# Finding the number of layers that gives WS2 (P6_3/mmc) a chosen band gap

The question here is at which number of layers the band gap of WS2 (P6_3/mmc) reaches 1.9 eV, within 0.1 eV. I answered it with rev-vdW-DF2 calculations in Quantum ESPRESSO. The set of possible settings is 1, 2, 3 and 5 layers, and no others can be run.

At 5 layers, the first run gives 1.1 eV. The first result, taken at the outermost setting, was under the target. The search can only move one way from there, so 3 layers followed, giving 1.2 eV. The value moved toward the target, but it did not reach it. So I went further, to 1 layer. The result is 1.9 eV. This result is within the tolerance of the target. The search ends here.